Searching among crystals that contain tellurium for a target formation energy

Which of these 12 crystals that contain tellurium has a formation energy of −1.887 eV/atom, within 0.030 eV/atom? To answer that, the candidates were calculated one at a time with PBEsol in VASP.

The table below gives the mean atomic mass of each candidate, which was known in advance.

```
candidate,mean atomic mass (u)
Mg4Te3S (Pm-3m),64
Mg3HgTe2SeS (P3m1),80
Zn4TeSe3 (R3m),78
InTlTeSe (Ima2),131
Be3CdTe4 (P-43m),81
Sb2Te2Se (C2/m),116
LiAlTe2 (I-42d),72
Ag2TeSe (R-3m),106
Sr2CuTeO6 (Fm-3m),46
AgMo2Te4 (spinel),116
GaInTeS2 (Cc),75
LiSbTe2 (P-3m1),96
```

Earlier results for crystals that contain tellurium show that those with a higher mean atomic mass mostly have a higher formation energy. That gives a sensible way to choose which candidate to try. The search begins with Sb2Te2Se. Its formation energy is −0.155 eV/atom. The value is too high. Going to a lower mean atomic mass leads to Sr2CuTeO6 at 46 u, which gives −1.891 eV/atom. This crystal is the answer, since its result is within the tolerance of the target.